### Identification of a crystal with a specified effective electron mass among crystals of space group C2/m

Among 10 crystals of space group C2/m, a crystal with an effective electron mass of 1.092 mₑ ± 0.020 mₑ is sought. Candidates are calculated one after another using SIESTA 5.4.2 at the vdW-DF-cx level. For each candidate, the band gap has been obtained in earlier calculations. These values are listed here.

| candidate | band gap (eV) |
|---|---|
| Li5SbO5 | 2.5 |
| AlCl3 | 4.9 |
| AgSbCl4 | 1.5 |
| LiAsBr4 | 1.9 |
| Li3Al2GaO6 | 4.9 |
| Hg2Pb3S5 | 0.5 |
| ScInO3 | 2.7 |
| InBiO3 | 1.5 |
| GaInO3 | 1.1 |
| GeSnO3 | 0.6 |

The choice of candidates is guided by earlier results for crystals of space group C2/m, in which a larger band gap mostly goes with a larger effective electron mass.

InBiO3 was calculated first and yielded 0.280 mₑ. To bring the value up, the next pick had a larger band gap. It was AlCl3, whose band gap was 4.9 eV, and the result was 1.087 mₑ. The target of 1.092 mₑ is thereby met within the tolerance, and this crystal is identified as the one sought.